Searching among crystals that contain selenium for a given density

Calculations with optB88-vdW, carried out in CP2K 2026.2 for one candidate after another, are used to find which of 12 crystals that contain selenium has a density of 10.3 g/cm³ within 0.2 g/cm³.

Already available for all candidates is the mean atomic mass, listed in the following table.

| candidate | mean atomic mass (u) |
|---|---|
| Hf5Se4 (I4/m) | 134 |
| Cd5Hg2Te6Se (Imm2) | 129 |
| GeSnTeSe (R3m) | 99 |
| GeSnSb4Te4Se4 (Cm) | 107 |
| Al2SeS (P6_3mc) | 41 |
| PtSe2 (CdI2 type) | 118 |
| PtSnSe4 (C2/m) | 105 |
| Zr5Se4 (I4/m) | 86 |
| HfSeS (C2/m) | 97 |
| Ti4TeSe3C2 (Amm2) | 58 |
| Sn3Se2S4 (P-3m1) | 71 |
| PtSnSeS3 (P3m1) | 81 |

Within crystals that contain selenium, earlier results show the density mostly rising as the mean atomic mass does, so that a higher mean atomic mass points to a higher density. This guides the selection.

We begin with PtSe2, which gives 9.0 g/cm³. Below the target as it is, this result calls for a crystal with a higher mean atomic mass. The choice falls on Hf5Se4, with 134 u, which gives 10.4 g/cm³. Since this falls within the tolerance, the search is complete and this crystal is the answer.